We now ask at which strain along [1-100] under uniaxial stress the band gap of GaS (R-3m) reaches 1.45 eV, to within 0.01 eV, and we answer this with calculations using LDA in SIESTA. In answering this, we are restricted to the settings at which a run can be made, namely -3, -2, -1 and 0 %.

Our first run is made at 0 % and returns 1.47 eV. A value that is too high at an end of the range tells us which way to go, since settings exist on one side only. The next step is -1 %, and this run gives 1.45 eV. The result therefore lies close enough to the target of 1.45 eV, and we stop after two runs.